### Biaxial strain in the (0001) plane required for a given volume per atom of Y2Sc3N5 (R-3m)

For Y2Sc3N5 (R-3m), the biaxial strain in the (0001) plane is adjusted until the calculated volume per atom lies within 0.010 Å³ of 12.556 Å³. All runs use PET-OMat-S+D3(BJ) in UPET 0.3.1. Only the settings -0.5, 0, +0.5 and +1 % can be computed.

Run 1: at 0 %, result 12.469 Å³.

It is known that stretching a crystal usually gives it more volume. With the present value too low, the next run uses +0.5 % and gives 12.563 Å³.

The tolerance is met, and no further runs are needed. The search took two runs.